It is to be found which of 12 crystals of two elements reaches a volume per atom of 14.94 Å³ to within 1.00 Å³. For this, PBE calculations in VASP are run on one candidate at a time. The table below lists the known mean atomic mass of each candidate.

```
candidate  structure  mean atomic mass (u)
B2Te          P4/mmm                  49.7
Sn3Te2        I4/mmm                 122.3
BP2           P4_222                  24.3
PdB3           P-6m2                  34.7
NbSb        wurtzite                 107.3
EuBi         WC type                 180.5
CdTe3          Im-3m                 123.8
Hf5S3         P4/mmm                 123.6
VH2         fluorite                  17.7
W2C3           Pm-3m                  80.7
Ge2S3           R-3c                  48.3
Ir2O       CdI2 type                 133.5
```

For crystals of two elements, it is known from earlier results that a higher mean atomic mass mostly goes with a larger volume per atom. Candidates are chosen with this in mind.

A first calculation was made for B2Te, giving 19.88 Å³. Since the result was too high, BP2 was chosen next for its lower mean atomic mass of 24.3 u. A value of 14.55 Å³ was obtained. Since this crystal meets the target, it is taken as the result of the search, which required two runs.